## Search over biaxial strain in the (0001) plane for a specified band gap of WMoS4 (P-6m2)

This entry records a search for the biaxial strain in the (0001) plane at which WMoS4 (P-6m2) has a band gap of 1.084 eV, to within 0.010 eV. All runs use HSE06@PBE in GPAW 26.7.0. All calculations start from geometries relaxed with PBE+D3(BJ). The accessible settings are limited to -2.4, -1.2, 0, +1.2 and +2.4 %, and the answer is therefore confined to these values.

The first run, at 0 %, gave 1.286 eV. As the value is too high and the direction is not yet known, a second point was calculated at -2.4 %. The result was 1.348 eV. The change was in the wrong direction. A run at +1.2 %, on the opposite side, gave 1.268 eV. The target was approached but not reached. The next run was therefore made further along, at +2.4 %, and it gave 1.085 eV. The target is thus met within the tolerance, and the search concludes.